### Step by step: reaching a chosen lattice parameter a in CaTiO3 (cubic perovskite) by changing the pressure

Here we search for the pressure that gives CaTiO3 (cubic perovskite) a lattice parameter a of 3.83 Å, with a tolerance of 0.01 Å, by running r2SCAN calculations in GPAW. Runs are available at 0, 4, 8, 12 and 16 GPa and at no other settings.

A first calculation at 0 GPa yields 3.86 Å.

Our current value is too high. Because pressure usually shortens the lattice parameters, the next run uses 8 GPa, and the result is 3.81 Å.

From a linear estimate through the last two runs we get about 4.8 GPa, so we run at the nearest available setting, 4 GPa. It gives 3.83 Å.

We are now close enough to the target of 3.83 Å, and the search is complete after three runs.

To close this part, the following table gathers all the runs in the order they were carried out.

| pressure (GPa) | a (Å) |
|---|---|
| 0 | 3.86 |
| 8 | 3.81 |
| 4 | 3.83 |